# The strain along [111] under uniaxial stress at which K2S (antifluorite) reaches a target volume per atom

Which strain along [111] under uniaxial stress gives K2S (antifluorite) a volume per atom of 33.29 Å³, within 0.02 Å³? We address this with PBEsol calculations in SIESTA 5.4.2. Calculations are available only at 0, +1, +2 and +3 %.

At 0 %, the first calculation yields 33.06 Å³. The result to date is too low. The next step follows from the fact that stretching a crystal usually gives it more volume. Setting +1 % gives 33.18 Å³. Fitting a straight line to the last two points gives roughly +1.9 %. The nearest setting we can use is +2 %. It returns 33.30 Å³. This agrees with the target within the tolerance, and the search ends.

The runs described above are collected below in the order performed.

| strain (%) | volume per atom (Å³) |
|---|---|
| 0 | 33.06 |
| 1 | 33.18 |
| 2 | 33.30 |